For Li2CuS2 (P-4m2), the biaxial strain in the (001) plane is sought at which the density equals 2.702 g/cm³, within 0.008 g/cm³. Calculations with PBE, carried out in VASP 6.6.1, provide the answer. Calculations can be performed only at the following settings: -3, -1.5, 0, +1.5 and +3 %.

The initial run is made at +3 %. It gives 2.671 g/cm³. At this stage the result is too low. It is known that stretching a crystal usually lowers its density, and the search therefore moves to 0 %, where the value is 2.745 g/cm³. Drawing a straight line through the two most recent results, one expects the target at roughly +1.7 %. At +1.5 %, the nearest setting to this, the value is 2.705 g/cm³. This value lies within the tolerance, so no further runs are needed.